The question addressed was which of 14 crystals that contain carbon attains a density of 5.334 g/cm³, within 0.400 g/cm³. The density was calculated successively for single candidates, using PBE with VASP 6.6.1.

Known values of the mean atomic mass for the candidates are listed as follows.

```
candidate,structure,mean atomic mass (u)
LiBC5,Amm2,11.11
TiCrC,R3m,37.29
Hf2CO,R-3m,96.25
Nb2SiC,P-6m2,56.48
Hf2Ta3CrC6,Cm,85.32
AgAuB4C4,P2/m,39.61
Hf4Ti2C3N3,Pm,73.98
KSrCO3F,P-6m2,29.39
Si3C,Fmm2,24.07
HfMoCN,R3m,75.11
Si3C,P-4m2,24.07
Nb3CN2,Pmmm,53.12
ScC,rock salt,28.48
CrC,WC type,32.00
```

Earlier results for crystals that contain carbon show that those with a higher mean atomic mass mostly have a higher density. This is used to guide the choice of candidates. The calculations began with Hf4Ti2C3N3, whose density came out as 10.723 g/cm³. A result above the target was obtained, so AgAuB4C4 was selected, having a lower mean atomic mass of 39.61 u. The calculation gave 5.574 g/cm³. The target of 5.334 g/cm³ is thus met within the tolerance, and the search is concluded after two runs.